This exercise finds the pressure giving CsCu2Br3 (Cmcm) a refractive index of 2.064, within 0.008. All runs are PBEsol calculations in VASP. The calculations can be set up for the following settings and no others: 0, 1, 2 and 3 GPa.

We start at 0 GPa and obtain 1.975. The first result, taken at an end of the range, was too low. This leaves only one direction open. Running with 2 GPa gives 2.101. The linear estimate from the last two runs is about 1.4 GPa. We use the closest setting, 1 GPa, and get 2.062. The value is close enough to the target, so the search ends after three runs.